### Dependence of the mean nearest-neighbour distance of CaMg2Bi2 (P-3m1) on the biaxial strain in the (0001) plane

This section determines the biaxial strain in the (0001) plane that brings the mean nearest-neighbour distance of CaMg2Bi2 (P-3m1) to 3.0128 Å, to within 0.0010 Å, using PBE+D3(BJ) as implemented in SIESTA 5.4.2. Calculations are available only at the settings -0.5, 0, +0.5 and +1 %.

At 0 %, the first calculation yields 2.9938 Å.

At this stage the value was too low. It is known that stretching a crystal usually moves its atoms apart. The search therefore turned to +1 %, and the result was 3.0128 Å. The result falls within the tolerance, which ends the search after two runs.